Pressure as a control on the minimum direct gap of KYS2 (R-3m)

The task is to find the pressure at which the minimum direct gap of KYS2 (R-3m) reaches 2.929 eV, within 0.006 eV, using PBE calculations in GPAW 26.7.0. Runs are possible at 0, 1, 2 and 3 GPa only, so the answer has to be one of these settings.

The first run, at 0 GPa, gives 3.047 eV. With the first setting already at the limit of the range and its result too high, every remaining candidate lies on one side. Next in line is 1 GPa, with a result of 3.006 eV. From a linear estimate through the last two runs, the target lies near 2.9 GPa, so the next run is at 3 GPa, the closest setting available. It gives 2.925 eV. With this value inside the tolerance, the search stops after three runs.